The question here is at which biaxial strain in the (111) plane the strain normal to the plane of CdS (zinc blende) comes within 0.30 % of 2.53 %. I answered it with PBE calculations in CP2K. The answer has to come from runs at -3, -1.5, +1.5 and +3 %, as I cannot run at any other setting.

My first run was at +1.5 %, and the result is -1.24 %. So far the value is too low. Since a crystal that is stretched in a plane usually gets thinner across it, I moved to -1.5 %, which gives 1.28 %. Taking the last two runs and joining them by a straight line gives about -3.0 % for the target. Running -3 %, the closest available, gives 2.58 %. The result meets the target of 2.53 % within the tolerance, so the search ends after three runs.